### Finding the biaxial strain in the (010) plane that gives Sb3O7F (Cmmm) its target density

This memo tracks a search: for Sb3O7F (Cmmm), what biaxial strain in the (010) plane brings the density to 5.86 g/cm³ within 0.02 g/cm³? Each run uses PBE in VASP. Keep in mind that the calculations can only be done at -1, 0, +1 and +2 %.

At 0 %, the first result is 6.02 g/cm³. So far the result is too high. We know that stretching a crystal usually lowers its density, so that points to +1 % as the next setting. It gives 5.92 g/cm³. A linear estimate from the last two points puts the target near +1.6 %, so we run the closest setting, +2 %, and get 5.82 g/cm³. No setting hits the target. The target of 5.86 g/cm³ falls between the results for +1 % and +2 %, but neither lands within the tolerance. The closest is +2 %, at 5.82 g/cm³. A straight line between the two puts the target at roughly +1.6 %.